Among 10 films that contain oxygen, we look for an electron affinity of 3.79 eV within 0.20 eV, running PBEsol calculations in VASP 6.6.1 for one candidate at a time. For each candidate, the band gap is already known from earlier calculations:

\begin{tabular}{lrrr}
\hline
candidate & crystal structure & film & band gap (eV) \\
\hline
KIO3(11-20) & R3m & 6.2 Å & 3.211 \\
SrZrO3(001) & Pnma & 8.6 Å & 3.549 \\
Sn3PbO8(010) & Cmmm & 6.8 Å & 0.667 \\
BaSrZrTiO6(100) & I-4 & 8.6 Å & 2.824 \\
PbO2(100) & Pbcn & 7.6 Å & 0.475 \\
Ag2SO4(010) & Fddd & 14.2 Å & 1.179 \\
MgSiO3(100) & – & 12 Å, O at the surface & 4.516 \\
RbAuO2(100) & Cmcm & 11.8 Å & 0.931 \\
LiBO2(010) & P2\_1/c & 6.6 Å & 5.244 \\
Li2HfO3(010) & C2/c & 8.9 Å & 3.185 \\
\hline
\end{tabular}

For films that contain oxygen, earlier results show that the electron affinity mostly falls as the band gap rises, with a larger band gap giving a smaller electron affinity. This steers the search. First we calculate LiBO2(010) and obtain 1.11 eV. To bring the value up, we take Li2HfO3(010), a crystal with a smaller band gap of 3.185 eV. The result is 2.37 eV. By linear estimate from the last two results, the target lies near a band gap of 0.865 eV. The closest remaining candidate, RbAuO2(100) at 0.931 eV, gives 2.76 eV. Too low. We therefore turn to PbO2(100), whose band gap is smaller at 0.475 eV, and obtain 7.29 eV. The linear estimate through the last two points is a band gap of 0.827 eV. The nearest candidate still open is Sn3PbO8(010), with 0.667 eV. The result is 7.00 eV. This report ends the search with no match. The results and the search rule narrow the band gap of the wanted crystal to a range from 0.667 eV to 0.931 eV. The candidates we have not yet tried all lie outside that range. Of the results we have, RbAuO2(100)'s 2.76 eV comes closest.